**InAgGeSe4 (I-4): choosing the strain along [001] under uniaxial stress to obtain a given volume per atom**

At what strain along [001] under uniaxial stress does the volume per atom of InAgGeSe4 (I-4) come to 27.00 Å³, within a tolerance of 0.01 Å³? This is settled by calculations at the HSE06 level in the unnamed plane-wave code. Calculations are, however, available only at 0, +0.5, +1 and +1.5 %, so the answer must be drawn from these settings alone.

A first calculation at +1 % produces 27.07 Å³.

It is known that stretching a crystal usually gives it more volume. As the result obtained so far is too high, the search moves accordingly to 0 %, where the value is 27.00 Å³.

The result lies within the tolerance, so no further runs are needed.